**Crystals of the CsCl type selected by elastic constant C11**

Which of 12 crystals of the CsCl type has an elastic constant C11 of 344 GPa, to within 10 GPa? The elastic constant C11 is obtained candidate by candidate from r2SCAN+rVV10 calculations in VASP. From earlier calculations, the candidates have the following values of volume per atom.

```
candidate  volume per atom (Å³)
CsAu                       37.2
RbAu                       33.0
FeCo                       11.3
TiRu                       14.4
AlCo                       11.2
MnRh                       13.7
AlRu                       13.2
MgAg                       17.7
AlRh                       13.2
FePt                       14.1
CuPd                       13.1
LaCd                       29.9
```

The choice of candidates rests on a trend seen in earlier results for crystals of the CsCl type, where a larger volume per atom mostly comes with a lower elastic constant C11.

The initial calculation, for FeCo, yields 308 GPa. This is too low, so a crystal with a smaller volume per atom is taken next: AlCo, whose volume per atom is 11.2 Å³. It gives 338 GPa. With its result inside the tolerance, this crystal is the one sought, and no further candidates are examined.